**A search among crystals of two elements for a crystal with a given volume per atom**

We look for a crystal among 12 crystals of two elements whose volume per atom is 18.56 Å³, to within 0.80 Å³. Each candidate is calculated separately with PBE, using VASP 6.6.1.

The following table gives the known mean atomic mass of the candidates.

```
candidate,structure,mean atomic mass (u)
Na2Os,P6_3/mmc,78.74
Zr2C,P6/mmm,64.82
In4Sb,Pm-3m,116.21
RbBr,P6/mmm,82.69
Ca3C,Cu3Au type,33.06
Bi2Te5,P6/mmm,150.85
Si2Sn,P1,58.29
Ge2Sb,F-43m,89.01
Si5P2,C2,28.91
BSe,rock salt,44.89
W4S,P6/mmm,153.48
NaF,wurtzite,20.99
```

Earlier results for crystals of two elements show that those with a higher mean atomic mass mostly have a larger volume per atom. This guides the choice of the next candidate. The first candidate is W4S. Its volume per atom comes out as 24.38 Å³. We are above the target and go to a lower mean atomic mass: the calculation for In4Sb, with a mean atomic mass of 116.21 u, yields 34.15 Å³. The result for In4Sb moved away from the target, against the rule of thumb. So the mean atomic mass is not all that counts. We continue the search. We are above the target and go to a lower mean atomic mass: the calculation for BSe, with a mean atomic mass of 44.89 u, yields 12.94 Å³. The last two results, on a straight line, point to a mean atomic mass of roughly 63.79 u. Among those left, Zr2C is closest (64.82 u). Result: 16.46 Å³. A straight line through the two latest points gives a mean atomic mass of about 76.71 u. The nearest candidate left is Na2Os (78.74 u), which gives 18.71 Å³. Hence this crystal is the one we set out to find, and the search ends.